The task is to find which of 9 crystals that contain germanium has an estimated Vickers hardness of 7.0 GPa, within 0.2 GPa. The estimated Vickers hardness is calculated for one candidate at a time with PET-OMat-S in UPET. Earlier calculations have already provided the bulk modulus of these candidates. They are listed here.

```
candidate          bulk modulus (GPa)
Si4GeSn (P3m1)                     69
Si3Ge4SnC8 (Fmm2)                 171
Si5Ge3 (Amm2)                      74
GeSn2C (P6_3mc)                    62
Si7Ge (Pm)                         82
Ge3Sn (Cm)                         49
Si5Ge6Sn (Pmm2)                    66
Si3Ge (Cmcm)                       80
SiGeSn3 (Pm)                       44
```

For crystals that contain germanium, earlier results suggest that the estimated Vickers hardness is mostly higher when the bulk modulus is higher. The choice of candidates follows this trend.

For the first candidate, SiGeSn3, the calculation gives 4.1 GPa. The result is below the target. We move to a crystal with a higher bulk modulus, Si5Ge6Sn at 66 GPa, and obtain 7.1 GPa. That settles it after two runs: this crystal is the one we were looking for.